At which biaxial strain in the (0001) plane does the density of Ge2Sb2Te5 (P-3m1) reach 6.45 g/cm³, within 0.01 g/cm³? Runs with r2SCAN+rVV10 in VASP 6.6.1 answer this. Runs are restricted to -2.25, -1.5, -0.75 and 0 %, and the search is confined to these settings.

The search begins at 0 %, with a result of 6.30 g/cm³. It is known that stretching a crystal usually lowers its density. Because the current value is too low, the next run used −0.75 % and obtained 6.35 g/cm³.

A straight line through the last two runs reaches the target at about −2.25 %. The nearest available setting, −2.25 %, gives 6.45 g/cm³. Since the result is within the tolerance, the search ends.